The goal is to find the biaxial strain in the (0001) plane at which the density for Zn3CdO4 (R3m) comes to 5.93 g/cm³, within 0.01 g/cm³. I ran PBEsol calculations in VASP 6.6.1 at several settings. Runs are limited to -1.5, -0.75, 0, +0.75 and +1.5 %, and no other settings are available.

I started at -0.75 % and got 6.08 g/cm³. The value so far is too high. Since stretching a crystal usually lowers its density, the next setting to try is +0.75 %, which gave 5.98 g/cm³. A straight line through the last two runs hits the target at about +1.50 %. The nearest setting available is +1.5 %, which gives 5.93 g/cm³. Good enough, as it's inside the tolerance, and the search ends there.